The target is a lattice parameter c of 10.36 Å for MgCdSnO3 (P4mm), with a tolerance of 0.03 Å. The pressure is varied, and each setting is calculated with PBE+D3(BJ) in VASP 6.6.1. Only the values 0, 2, 4 and 6 GPa can be sampled in the calculations.

We start at 6 GPa. The result is 10.23 Å. The value so far is too low. We know that pressure usually shortens the lattice parameters. The next run therefore used 2 GPa. It gave 10.55 Å.

A straight line through the last two runs reaches the target at about 4.4 GPa. The nearest available setting is 4 GPa, which gives 10.38 Å. This value is close enough to the target. The search is complete after three runs.